The question addressed here is which of 14 films with (001) faces that contain oxygen has an ionisation energy of 6.20 eV, within 0.10 eV. The ionisation energy is calculated with PBEsol in the unnamed code, one candidate at a time.

The mean nearest-neighbour distance of each candidate is known from earlier calculations and is listed below.

| candidate | crystal structure | film | mean nearest-neighbour distance (Å) |
|---|---|---|---|
| HfO2(001) | rutile | 9.6 Å | 1.97 |
| SiGeN2O(001) | P2_1 | 14.4 Å | 1.70 |
| Ti2GeSnO8(001) | Immm | 9.8 Å | 1.89 |
| TiO2(001) | I4_1/amd | 14.3 Å | 1.93 |
| ThGeO4(001) | I4_1/a | 5.7 Å | 1.86 |
| NbNiO4(001) | P2/c | 5.0 Å | 1.85 |
| Zn2CuAs2O8(001) | P-1 | 6.3 Å | 1.75 |
| LuGaO3(001) | C2/m | 17.9 Å | 1.90 |
| Th2CeO6(001) | Immm | 17.5 Å | 2.32 |
| SrHfO3(001) | Pnma | 11.5 Å | 2.10 |
| SrCoGe2O6(001) | C2/c | 10.5 Å | 1.85 |
| Ga2O3(001) | C2/m | 11.3 Å | 1.85 |
| LaScO3(001) | Pnma | 11.3 Å | 2.11 |
| Zn2Sn2SO5(001) | – | 12 Å, S at the surface | 2.00 |

In earlier results for films with (001) faces that contain oxygen, the mean nearest-neighbour distance and the ionisation energy mostly move in opposite directions: a larger mean nearest-neighbour distance goes with a lower ionisation energy. This is used to select candidates. The search begins with LaScO3(001), which gives 5.58 eV. With the value too low, Zn2Sn2SO5(001) is chosen next for its smaller mean nearest-neighbour distance of 2.00 Å. Its result is 5.97 eV. A straight line through the last two results puts the target at a mean nearest-neighbour distance of about 1.94 Å. Of the remaining candidates, TiO2(001) comes nearest (1.93 Å), and it gives 6.23 eV. Having reached the target after three runs, the search ends with this crystal.